### A target formation energy among crystals of space group I-4

We search 10 crystals of space group I-4 for a formation energy of −1.817 eV/atom within 0.050 eV/atom, calculating each candidate separately with revPBE in SIESTA. The following table lists the volume per atom for each candidate, taken from earlier calculations.

| candidate | volume per atom (Å³) |
|---|---|
| SnSiO4 | 18.065 |
| ZrZnCu2S4 | 21.161 |
| GaInCdSe4 | 29.815 |
| ZrHfGe2O8 | 10.920 |
| In2CdSe4 | 31.807 |
| SnCO4 | 13.441 |
| Ga2CdSe4 | 28.408 |
| Si5GeN8 | 10.222 |
| Cu2ZnSnS4 | 21.427 |
| GeSnO4 | 19.723 |

The search draws on a trend from earlier results: crystals of space group I-4 with a larger volume per atom mostly have a higher formation energy.

The first candidate is Ga2CdSe4, with a formation energy of −0.658 eV/atom.

Too high, so we choose ZrHfGe2O8, whose volume per atom is smaller at 10.920 Å³. Its result is −2.449 eV/atom.

The last two results, joined by a straight line, point to a volume per atom of about 17.091 Å³. Of the candidates left, SnSiO4 lies closest with 18.065 Å³. It gives −1.809 eV/atom.

That matches the target of −1.817 eV/atom within the tolerance, and the search ends after three runs.